This section records a search among 12 crystals that contain silicon for one with a band gap of 2.860 eV, within 0.200 eV. Each candidate was calculated in turn with HSE06 in the unnamed plane-wave code. I had relaxed the crystal structures with PBE before these calculations.

The table below gives the known mean atomic mass of every candidate.

```
candidate,structure,mean atomic mass (u)
ZrSiGe2O8,Pmmm,32.7
Si7Ge5,P3m1,46.6
LaScSi2O7,C2,32.0
Si2GeSn,Cm,61.9
LuScSi2O7,C2,35.3
Si3Ge2,Imm2,45.9
Ti2SiPbO6,P4/mmm,42.7
SiPb2N2Cl2,C2/m,77.3
SiGe3,P-4m2,61.5
Zr3Si3N8,Imm2,33.6
Si6GeSn,P-42m,45.0
SiO2,P3_221,20.0
```

For crystals that contain silicon, earlier results indicate that a higher mean atomic mass mostly goes with a smaller value of band gap, and I chose the candidates with this in mind.

My first calculation was for Si2GeSn. The result is 0.360 eV. Too low, so I looked for a lower mean atomic mass and took Si7Ge5 (46.6 u). The result is 0.777 eV. The result lies below the target, so the next candidate was Zr3Si3N8, with a lower mean atomic mass of 33.6 u. Its result is 2.053 eV. A straight line through the last two results puts the target at a mean atomic mass of about 25.4 u. Of the remaining candidates, SiO2 comes nearest, at 20.0 u. It gives 7.495 eV. A straight line through the last two results puts the target at a mean atomic mass of about 31.6 u. Of the remaining candidates, LaScSi2O7 comes closest (32.0 u), and it gives 6.495 eV. That is too high, so I turned next to a crystal with a higher mean atomic mass: ZrSiGe2O8, whose mean atomic mass is 32.7 u. It gives 2.899 eV. This crystal meets the target of 2.860 eV, and I ended the search here.